### Biaxial strain in the (10-10) plane required for a target density of Al7Te10 (R32)

Calculations with PBEsol in VASP determine the biaxial strain in the (10-10) plane at which the density of Al7Te10 (R32) comes to 4.51 g/cm³, within 0.01 g/cm³. The accessible settings are limited to -1, -0.5, 0, +0.5 and +1 %.

First run: 0 %, with 4.54 g/cm³.
The value so far is too high. Since stretching a crystal usually lowers its density, the next setting is +0.5 %, which gives 4.51 g/cm³.
At +0.5 %, 4.51 g/cm³ meets the target of 4.51 g/cm³, after two runs.